LDA calculations in FLEUR are used to find at which biaxial strain in the (001) plane the band gap of ZnTe (zinc blende) equals 1.104 eV, within 0.004 eV. All calculations start from structures relaxed with PBEsol. The accessible settings are limited to -0.8, 0, +0.8 and +1.6 %, and no intermediate values can be run.

A first run at +1.6 % yields 0.945 eV. Because the opening run used the extreme setting and fell short of the target, the remaining options all lie on one side of it. Next in line is +0.8 %, with a result of 1.019 eV. The last two runs, joined by a straight line, put the target near −0.12 %. 0 % is the closest available setting and gives 1.095 eV. Right direction, but not far enough yet. At −0.8 %, further along, the result is 1.105 eV. This meets the target of 1.104 eV within the tolerance, and no further runs are needed after four runs.

In order of execution, the runs discussed so far are summarized below.

```
strain (%)	band gap (eV)
1.6	0.945
0.8	1.019
0	1.095
-0.8	1.105
```